### Finding the strain along [110] under uniaxial stress at which Ta2Cd2O7 (Fd-3m) reaches a set minimum direct gap

For Ta2Cd2O7 (Fd-3m) I look for the strain along [110] under uniaxial stress that brings the minimum direct gap to 2.287 eV, give or take 0.006 eV, using WC in Quantum ESPRESSO 7.5. Before these calculations I had relaxed all crystal structures with PBEsol. The settings available to me are 0, +1, +2 and +3 %, and no others.

Run 1, at 0 %, gives 2.373 eV. My first run was at one end of the range of settings, and its value came out too high. That leaves only settings on one side, so I ran +1 % next. It gives 2.332 eV.

Taking the last two points as a straight line puts the target at roughly +2.1 %, so I go to +2 %, the nearest setting. It gives 2.289 eV. The result matches the target of 2.287 eV closely enough, so I end the search.